## Search for the strain along [001] under uniaxial stress at which GaInP2 (P-4m2) reaches a given uniaxial stress

For GaInP2 (P-4m2), the strain along [001] under uniaxial stress is varied until the uniaxial stress comes to 0.8 GPa within 0.1 GPa. Runs use Quantum ESPRESSO with PBEsol. Each run must use one of the following settings: -1, -0.5, +0.5 and +1 %.

A first run at +0.5 % yields 0.4 GPa. So far the value is too low. Given that more stretching needs more tensile stress, +1 % is run next and produces 0.8 GPa. This is within the tolerance, so the search ends.